This part asks at which strain along [0001] under uniaxial stress the minimum direct gap of Si3N4 (P31c) comes to 6.088 eV, with a tolerance of 0.010 eV. To answer this, calculations were run with HSE06@PBE in GPAW 26.7.0. Before these calculations, the crystal structures were relaxed with PBEsol, which is another method. Calculations can only be carried out at the following settings: -1.5, -1, -0.5 and 0 %.

The search starts at 0 %, where the result is 6.194 eV. Since the first result was too high and it came from the setting at the very end of the range, the search had to move in the only direction left. This led to -1 %, which gave 6.061 eV. The target lies between the results at -1 % and 0 %, so the next run is at -0.5 %, between the two. It gives 6.129 eV. The target of 6.088 eV lies between the results for -1 % and -0.5 %, which are neighbouring settings, but neither result is within the tolerance. The closest is -1 %, with 6.061 eV. A straight line between the two results reaches the target at about -0.80 %.